The task is to find the pressure for which the mean nearest-neighbour distance of WC (WC type) equals 2.1873 Å, allowing 0.0010 Å. Runs are done with PBE in Quantum ESPRESSO. We are restricted to 0, 4, 8 and 12 GPa. Any other setting cannot be run.

Began at 8 GPa and got 2.1935 Å. The result is too high, and pressure usually brings the atoms closer together. Moved to 12 GPa accordingly, which gives 2.1868 Å.

This is close enough to 2.1873 Å, so the search ends here, after two runs. Interpolated between runs: 2.1873 Å exactly at roughly 11.70 GPa.